My aim is a crystal among 11 crystals of space group I4/mmm that contain nitrogen with an elastic constant C13 of 110 GPa, give or take 1 GPa. I run PBEsol calculations in the unnamed plane-wave code for one candidate after another.

Here are the known values of the mean nearest-neighbour distance for the candidates, taken from earlier calculations.

| candidate | mean nearest-neighbour distance (Å) |
|---|---|
| Hf3C2N | 2.2780 |
| YAl4N5 | 1.9768 |
| Ti4CN3 | 2.0980 |
| Ta2Nb3CN4 | 2.1663 |
| Hf2TiVN4 | 2.1690 |
| Zr4CN3 | 2.2803 |
| YSc4N5 | 2.2089 |
| Nb4CN2 | 2.1380 |
| Ti2VCN2 | 2.0692 |
| Zr2VN3 | 2.1491 |
| Zr3CN2 | 2.2852 |

To choose the next candidate, I relied on earlier results for crystals of space group I4/mmm that contain nitrogen: in these, a larger mean nearest-neighbour distance mostly comes with a lower elastic constant C13.

1. I started with Nb4CN2. Its elastic constant C13 comes out as 136 GPa.
2. The value is above the target. I therefore chose Zr3CN2, with its larger mean nearest-neighbour distance of 2.2852 Å, and got 111 GPa.

That result, 111 GPa for Zr3CN2, is close enough to 110 GPa, and the search ends here after two runs.